We are given 9 crystals that contain oxygen and need one with a Young's modulus of 255.13 GPa, to within 10.00 GPa. Candidates are calculated one by one using r2SCAN+D3(BJ) in VASP.

Earlier calculations give the following values of mean nearest-neighbour distance for the candidates.

```
candidate                  mean nearest-neighbour distance (Å)
CO2 (rutile)                                             1.167
NiO2 (P6_3mc)                                            1.861
PbO2 (rutile)                                            2.160
SiO2 (CdI2 type)                                         1.787
SrSnO3 (cubic perovskite)                                2.194
As2O3 (Fd-3m)                                            1.805
BaCaSn2O6 (Fm-3m)                                        2.202
MgO (rock salt)                                          2.087
Au2C2SN2O (Pm)                                           1.450
```

Here we rely on earlier results for crystals that contain oxygen, in which a larger mean nearest-neighbour distance mostly goes together with a higher Young's modulus.

1. For PbO2, the first candidate, the result is 129.47 GPa.
2. To bring the value up, the next candidate has a larger mean nearest-neighbour distance: BaCaSn2O6 (2.202 Å). It returns 258.48 GPa.

Since this crystal meets the target, the search is complete after two runs.